For Ga2O3 (C2/m), which strain along [100] under uniaxial stress gives a band gap of 2.025 eV within 0.006 eV? Calculations with PBE in Quantum ESPRESSO 7.5 answer this. Runs are possible at -2, -1, 0, +1 and +2 % only.

First run, at 0 %: 1.998 eV. That is too low. One run does not show which way to go, so a second run is made at +2 %. It gives 1.930 eV.

The last two points, joined by a straight line, hit the target near -0.8 %. Next run: -1 %. Result: 2.026 eV. This falls within the tolerance, and the search is done.